The aim is to find the share of Ru replaced by Os for which RuP2 (Pnnm) has a band gap of 0.822 eV, with a tolerance of 0.030 eV. Each run is a calculation with GLLB-SC in GPAW 26.7.0. The crystal structures were relaxed beforehand with a different method, PBEsol. Results can be looked up for the settings 0, 25, 50, 75 and 100 %, but not for any intermediate setting.

Starting at 75 %, we obtain 1.137 eV.

That is too high, and one run alone does not show which way to go, so a second run is made at 25 %. It gives 0.831 eV.

This meets the target within the tolerance. In total the search took two runs.